Which of 9 crystals that contain carbon has a density of 6.3 g/cm³, within 0.1 g/cm³? To answer this, the density is calculated with r2SCAN in the unnamed code for one candidate after another.

Below is a table of the candidates and their known mean atomic mass.

| candidate | mean atomic mass (u) |
|---|---|
| SiGe2SnC4 (I2_12_12_1) | 42.5 |
| Nb2AlC (R-3m) | 56.2 |
| TiMoCN (R3m) | 42.5 |
| TiNbMoC2 (R3m) | 52.1 |
| ZrNbRuC (P-6m2) | 74.3 |
| HfSiC2 (R3m) | 57.6 |
| GeSiC2 (P3m1) | 31.2 |
| Pr3CdC (Pm-3m) | 109.4 |
| Zr3C2 (P-3m1) | 59.5 |

The selection is guided by a trend seen in earlier results for crystals that contain carbon: a higher mean atomic mass mostly comes with a higher density.

First, SiGe2SnC4 is calculated, giving 5.7 g/cm³. That is too low. A candidate with a higher mean atomic mass is needed, so Nb2AlC (56.2 u) comes next and gives 6.3 g/cm³. The result lies within the tolerance, which makes this the crystal the search set out to find.